Calculations with LDA in CP2K were used to find the pressure that brings the density of Al3GaSb4 (Pmm2) to 5.7 g/cm³ within 0.2 g/cm³. Calculations are available only at 0, 2, 4 and 8 GPa.

A first run was made at 0 GPa. It gives 4.9 g/cm³. It is known that pressure raises the density. As the value so far is too low, the next run used 2 GPa and yielded 5.1 g/cm³.

Drawing a straight line through the last two points places the target at about 8.0 GPa. The run at 8 GPa, the nearest available setting, gives 6.4 g/cm³. A straight line through the last two runs reaches the target at about 4.8 GPa. The nearest available setting is 4 GPa, which gives 6.1 g/cm³. Neither 2 GPa nor 4 GPa, which are neighbouring settings, gives a result within the tolerance of the target, although the target of 5.7 g/cm³ lies between their results. The closer of the two is 4 GPa, at 6.1 g/cm³. The target would be reached at about 3.2 GPa on a straight line between them.

Table of all runs, in order of execution:

```
pressure (GPa),density (g/cm³)
0,4.9
2,5.1
8,6.4
4,6.1
```